To find out at which pressure the volume per atom of CaMg2As2 (P-3m1) equals 22.104 Å³ within 0.070 Å³, a series of LAK runs was made in VASP 6.6.1. Keep in mind that results exist only at 0, 1, 2, 3 and 4 GPa.

At 0 GPa, the first result is 23.577 Å³. The value so far is too high. Since pressure lowers the volume per atom, the next setting to try is 1 GPa, which gives 23.149 Å³. A linear estimate from the last two runs points to about 3.4 GPa. We use 3 GPa, the closest setting available, and get 22.441 Å³. Drawing a straight line through the last two results puts the target near 4.0 GPa. The nearest setting we can use is 4 GPa, with a result of 22.117 Å³. This lands within the tolerance around the target of 22.104 Å³, so no further runs are needed.